At which strain along [11-20] under uniaxial stress does the volume per atom of SiTe2 (CdI2 type) reach 28.802 Å³, within 0.020 Å³? We answer this with rVV10 calculations in the unnamed code. Runs can be performed at -3, -1.5, 0, +1.5 and +3 %, but not at any intermediate setting.

At 0 %, the first result is 28.715 Å³. So far the value is too low. We know that stretching a crystal usually gives it more volume, so the search continues with +1.5 % and obtains 28.793 Å³. The result falls within the tolerance, and no further runs are needed.